**A search over pressure for a chosen band gap of HfWO5 (I4mm)**

This search concerned the pressure needed for HfWO5 (I4mm) to reach a band gap of 1.56 eV, within 0.02 eV. The band gap was calculated with PBEsol, using VASP 6.6.1. Runs were possible at 0, 4, 8 and 12 GPa and at no intermediate or further settings.

The search began at 0 GPa, which gave 1.48 eV.

At the outermost setting the value was too low. This left the settings on one side only, and of these 4 GPa was taken next. It gave 1.55 eV.

Since this fell within the tolerance, the search stopped after two runs.